# Target maximum zone-centre phonon frequency without LO shift among crystals that contain germanium

The maximum zone-centre phonon frequency without LO shift was to come to 853.29 cm⁻¹, within 30.00 cm⁻¹, for one of 16 crystals that contain germanium. The candidates were calculated singly with PBEsol in VASP.

For each candidate the volume per atom was known from earlier calculations, as listed in the following table.

| candidate | structure | volume per atom (Å³) |
|---|---|---|
| HfPdGe | half-Heusler | 18.5 |
| CsRbGe2Br6 | Pm | 35.5 |
| Si2GeSnO8 | Cmm2 | 9.3 |
| LiCu2Ge | Heusler | 12.3 |
| TiGe2SnO6 | P4mm | 12.8 |
| WMoGe | R3m | 15.6 |
| LiGaGe | half-Heusler | 17.4 |
| Ag2GeO2 | C2/c | 15.0 |
| CaGe2Sn2 | P-3m1 | 25.4 |
| GePbAs2 | I-42d | 25.3 |
| Ba6GeO8 | Fm-3m | 19.7 |
| SiGe3 | P6_3mc | 21.9 |
| Ba2ZrGeO6 | Fm-3m | 13.1 |
| CoNiSiGe | P2_1/m | 12.3 |
| KNaAl2Ge2 | P4mm | 23.4 |
| TiNbGe2 | Cmmm | 16.0 |

Previous results for crystals that contain germanium indicated that the maximum zone-centre phonon frequency without LO shift mostly fell as the volume per atom rose, those with a larger volume per atom having a lower maximum zone-centre phonon frequency without LO shift. The search followed this.

For HfPdGe, the first candidate, the maximum zone-centre phonon frequency without LO shift came out as 207.18 cm⁻¹. Being too low, the result pointed to a smaller volume per atom. LiCu2Ge (12.3 Å³) was calculated next and gave 410.57 cm⁻¹. The value was below the target. A smaller volume per atom was needed, and Si2GeSnO8, at 9.3 Å³, gave 864.58 cm⁻¹. This was the crystal that was sought, and the search stopped after three runs.